Which of 12 crystals of space group R3m that contain sulfur comes to a mean nearest-neighbour distance of 2.4716 Å, within 0.0200 Å, is found by calculating the candidates one after another with MACE-MPA-0 in MACE.

We already know the mean atomic mass of all candidates. The table lists it.

| candidate | mean atomic mass (u) |
|---|---|
| Al8C4S3O | 23.5 |
| CdPbTeS | 119.8 |
| Mg4CdTeS4 | 46.5 |
| MgHgS2 | 72.3 |
| RbYb2TlSe2S2 | 107.3 |
| Zn3CdSe2S2 | 66.3 |
| YTlSeS | 101.1 |
| GaCuS2 | 49.3 |
| Zn4Te2SeS | 78.5 |
| Cd2Hg2SeS3 | 100.1 |
| Pt3Pb2TeS | 165.6 |
| InCdSbS | 95.3 |

The choice of candidates is guided by what earlier results show for crystals of space group R3m that contain sulfur: a higher mean atomic mass usually comes with a larger mean nearest-neighbour distance.

1. For GaCuS2, tried first, the mean nearest-neighbour distance is 2.3298 Å.
2. Since the value falls short, the search moves to MgHgS2, whose mean atomic mass of 72.3 u is higher. It gives 2.5023 Å.
3. Joining the last two results with a straight line points to a mean atomic mass near 68.2 u. The closest remaining candidate is Zn3CdSe2S2, at 66.3 u, which yields 2.4237 Å.

After three runs, the search comes up empty. The results point to a mean atomic mass somewhere between 66.3 u and 72.3 u for the wanted crystal, but no remaining candidate has one there. The nearest was MgHgS2, at 2.5023 Å.